### Which of the crystals of space group I4mm that contain silver has the wanted longitudinal speed of sound

The question here is which of 8 crystals of space group I4mm that contain silver has a longitudinal speed of sound of 4.39 km/s, within 0.05 km/s. The longitudinal speed of sound is calculated with PET-OMat-S in UPET, one candidate at a time.

The mean atomic mass of each candidate is already known and is listed below.

| candidate | mean atomic mass (u) |
|---|---|
| SrAg2BiP | 108.7 |
| AlCuAg | 66.1 |
| Al2NiAgRu | 64.3 |
| YInAg | 103.9 |
| HfTiAg | 111.4 |
| TiCu2AgW | 93.3 |
| Cu2AgAuSn2 | 111.6 |
| CoCu3Ag | 71.5 |

Earlier results for crystals of space group I4mm that contain silver show that those with a higher mean atomic mass mostly have a lower longitudinal speed of sound. This guides the choice of the next candidate. The search begins with SrAg2BiP, and the result is 3.10 km/s. Too low. Moving to a lower mean atomic mass, the search takes CoCu3Ag, at 71.5 u, which returns 4.59 km/s. Since the result exceeds the target, the next choice is TiCu2AgW, whose mean atomic mass of 93.3 u is higher. It yields 4.41 km/s. This crystal meets the target of 4.39 km/s, and the search stops after three runs.